We want to know the biaxial strain in the (001) plane for which the density of GaCuTe2 (I-42d) comes to 5.622 g/cm³ within 0.008 g/cm³. Calculations with PBE, carried out in the unnamed plane-wave code, will tell us. You are limited to the settings -1.6, -0.8, 0, +0.8 and +1.6 %, and no runs can be made at values in between.

A first run at +0.8 % gives a value of 5.665 g/cm³. Our current result is too high, and we know that stretching a crystal usually lowers its density. This tells us which side of the range to search, and the next run, with +1.6 %, gives 5.625 g/cm³. That is close enough to the target of 5.622 g/cm³, and the search stops after two runs.